The target for Pt3Sn (Cu3Au type) is a mean nearest-neighbour distance of 2.8810 Å, within 0.0020 Å. The setting to find is the pressure, and PBE calculations in SIESTA are used for it. The choice is limited to 0, 2, 4 and 8 GPa. Settings in between can't be run.

A first run at 8 GPa comes out at 2.8459 Å.

The value so far is too low. Since pressure usually brings the atoms closer together, the next setting to try is 4 GPa. It gives 2.8626 Å.

A linear estimate from the last two points puts the target near -0.4 GPa. We run the closest available setting, 0 GPa, and get 2.8811 Å.

That is within the tolerance, so the search stops here.